# The electron affinity of single layers that contain tellurium and a search for a target value

Using HSE06 in VASP, I calculate the electron affinity of one candidate at a time until one of 14 single layers that contain tellurium reaches 4.24 eV, within 0.04 eV. Before these calculations, I relaxed the crystal structures with r2SCAN.

For each candidate, the band gap is known from earlier calculations and is given here.

\begin{tabular}{lr}
\hline
candidate & band gap (eV) \\
\hline
MoTeSe & 1.65 \\
HfTeS & 0.59 \\
GaBi2SbTe6 & 0.78 \\
Pb3Bi2Sb4Te12 & 1.23 \\
BiAs5Te7Se2 & 0.90 \\
GaTe & 2.22 \\
PbSb2Te4 & 1.13 \\
Zr2TeSeS2 & 0.63 \\
TiPt2TeSe4S & 0.75 \\
W2Te3S & 1.48 \\
Pt2SnTe4S2 & 1.60 \\
Mo2TeSe3 & 1.82 \\
WMoTe3S & 1.44 \\
Pt2SnTe6 & 0.85 \\
\hline
\end{tabular}

Among single layers that contain tellurium, a larger band gap mostly goes with a smaller electron affinity, as earlier results show. This tells me which candidate to try.

The first candidate is Zr2TeSeS2. Its electron affinity comes out as 5.11 eV. To bring the value down, I go to a crystal with a larger band gap: Pt2SnTe4S2 (1.60 eV). It gives 4.12 eV. A straight line through the last two results puts the target at a band gap of about 1.48 eV. Of the crystals left, W2Te3S comes nearest, with 1.48 eV, and it gives 3.63 eV. The rule of thumb fails for W2Te3S: its result lies further from the target. So the band gap is only part of the picture, and I keep searching. Since the value is too low, I choose a crystal with a smaller band gap, namely Pt2SnTe6 at 0.85 eV. Its result is 4.26 eV. This crystal meets the requirement, so no further candidates need to be checked.